The aim is the share of P replaced by As giving Al3GaB2P6 (Cm) a transverse speed of sound of 3.56 km/s, within 0.02 km/s, found by PET-OMat-S calculations in UPET 0.3.1. Values exist only at 16.7, 66.7, 83.3 and 100 %, with no intermediate settings.

A first calculation at 66.7 % yields 3.61 km/s.
This is too high, and the direction is not yet known, so a second run is made at 16.7 %, giving 4.34 km/s.
The last step went the wrong way, so 83.3 %, on the other side, is next, giving 3.50 km/s.
The target of 3.56 km/s falls between the results of the neighbouring settings 66.7 % and 83.3 %, and the search ends without a setting that meets it. Linear interpolation suggests about 74 %. Of the two, 66.7 % is closer, with 3.61 km/s.